Target: an ionisation energy of 5.24 eV, within 0.07 eV. The candidates are 8 films with (11-20) faces. We run HSE06+D3(BJ)-ATM calculations in the unnamed plane-wave code, one crystal after another. Before these calculations, all structures had been relaxed with PBE. For each candidate, the band gap is known from earlier calculations. The table lists these values.

```
candidate         crystal structure    film  band gap (eV)
LaY4N5(11-20)                  R-3m   3.5 Å          1.442
InGaZnO4(11-20)                 R3m   6.7 Å          3.034
CdHgTeS(11-20)                  R3m   6.7 Å          1.722
GaIn3As4(11-20)                 R3m  10.8 Å          1.220
Zn2SeS(11-20)                  P3m1   9.9 Å          3.153
GaInSb2(11-20)                  R3m  11.4 Å          0.983
Mg3ZnO4(11-20)                 R-3m   4.5 Å          2.018
Al3In2Sb5(11-20)                R3m   9.0 Å          1.351
```

Among films with (11-20) faces, a larger band gap mostly goes with a higher ionisation energy. This comes from earlier results. It helps us pick the next candidate.

For CdHgTeS(11-20), the first candidate, we get 5.93 eV. Too high. We move to a smaller band gap and try GaIn3As4(11-20) (1.220 eV). The result is 5.27 eV. The result is close enough to the target. So this crystal is the one we wanted.